Calculations with r2SCAN+rVV10 in VASP were run to find the pressure that brings the volume per atom of BaSrZr2O6 (Imm2) to 14.309 Å³, within 0.060 Å³. For this search, the permitted settings are 0, 4, 8 and 16 GPa and no others.

The first run, at 4 GPa, gives 13.973 Å³.

Because pressure lowers the volume per atom, a value that is too low calls for a move toward 0 GPa. The run there gives 14.306 Å³. Since the result falls within the tolerance of the target, the search ends.